## Selection of a crystal by density of states near the Fermi level from crystals of space group P-62m

Which of 16 crystals of space group P-62m has a density of states near the Fermi level of 0.410 states/eV per atom within 0.020 states/eV per atom is determined by LAK calculations in VASP 6.6.1, one candidate at a time.

Each candidate's volume per atom, as obtained in earlier calculations, is given in the table.

| candidate | volume per atom (Å³) |
|---|---|
| ScTi5 | 19.1 |
| YAlNi | 18.7 |
| Al2Ir | 14.5 |
| Ta2CrN3 | 11.1 |
| ScRuGe | 16.7 |
| Si | 13.6 |
| HfRhSi | 16.0 |
| TaAs | 20.5 |
| Pd6Si2Ge | 15.3 |
| Al2Ni | 13.3 |
| Pd2Si | 14.8 |
| ScHf5 | 23.6 |
| Ge | 20.0 |
| HfAlNi | 15.9 |
| HfRhGe | 16.9 |
| TaP | 18.3 |

For crystals of space group P-62m, earlier results show volumes per atom and densities of states near the Fermi level rising together in most cases, and the choice of candidates follows this.

Ge comes first and gives 0.459 states/eV per atom.

Too high, so we move to a smaller volume per atom: ScTi5, with 19.1 Å³, gives 0.819 states/eV per atom.

The result for ScTi5 moved away from the target, against the rule of thumb, so the volume per atom does not decide alone. The search continues. To lower the result, Al2Ni is chosen for its smaller volume per atom of 13.3 Å³. It gives 0.356 states/eV per atom.

The last two results, joined by a straight line, point to a volume per atom of about 14.0 Å³. The nearest candidate left is Si (13.6 Å³), which gives 0.410 states/eV per atom.

The result meets the target of 0.410 states/eV per atom within tolerance, and the search ends with this crystal after four runs.